For InBiSe3 (single layer), the band gap should reach 1.15 eV, within 0.01 eV. The task is to find the strain along the line at right angles to a shortest lattice vector under uniaxial stress at which this happens. Each run is an HSE06@PBE calculation in GPAW. The atomic positions and cells were relaxed with PBE beforehand. The set of possible settings is 0, +1.2, +2.4 and +3.6 %, and no others can be run.

A first run is made at +2.4 %. It gives 1.22 eV. The first result is too high. It is not yet clear which way to go. To find out, a run at +1.2 % follows. It gives 1.15 eV. This is within the tolerance. The search is complete.